Using PET-MAD-S 1.6+D3(BJ) in UPET, candidates among 14 crystals that contain aluminium are calculated one by one until one has a bulk modulus within 6 GPa of 202 GPa.

Known formation energies of the candidates, from earlier calculations, are listed below.

| candidate | structure | formation energy (eV/atom) |
|---|---|---|
| Al4TeSe2S | R3m | −0.74 |
| Al3SbAsP | Imm2 | −0.46 |
| Al6Sb3As2P | Cm | −0.37 |
| Al3As2P | Cc | −0.63 |
| YAlInN3 | P3m1 | −1.05 |
| ScAlGaN3 | I4mm | −1.31 |
| AlGa3In2As3P3 | P1 | −0.45 |
| Al4SbAs3 | R3m | −0.47 |
| Al2GaIn3N6 | Cm | −0.70 |
| YAlN2 | R-3m | −1.59 |
| AlGa4Sb3AsP | P1 | −0.30 |
| Al2In2SbP3 | Amm2 | −0.38 |
| Al2InF9 | P4/mmm | −3.40 |
| Al2B3As2P3 | Cm | −0.25 |

For crystals that contain aluminium, earlier results suggest that a higher formation energy mostly comes with a lower bulk modulus. The candidates are picked with this in mind.

The first candidate is Al6Sb3As2P, with a bulk modulus of 61 GPa. Since the value is too low, the search moves to a lower formation energy. The choice is ScAlGaN3 (−1.31 eV/atom), which gives 232 GPa. Drawing a straight line through the last two results gives a formation energy of about −1.15 eV/atom for the target. Next, then, is YAlInN3 (−1.05 eV/atom), with 201 GPa. Match found. The search is complete after three runs.